Search over biaxial strain in the (100) plane for a target band gap in Cd3Br4Cl2 (P-1)

For Cd3Br4Cl2 (P-1), the goal is a band gap of 2.73 eV within 0.01 eV, and the biaxial strain in the (100) plane that gives it is sought through rev-vdW-DF2 calculations in VASP 6.6.1. Runs are possible at -3.6, -2.4, -1.2 and 0 % only, so the answer has to be one of these settings.

With the setting at 0 %, the first result is 2.64 eV.

Starting at the edge of the range produced a result that was too low. The search therefore continues on the one remaining side with -1.2 %, for which the calculation gives 2.72 eV. With this value inside the tolerance, the search stops after two runs.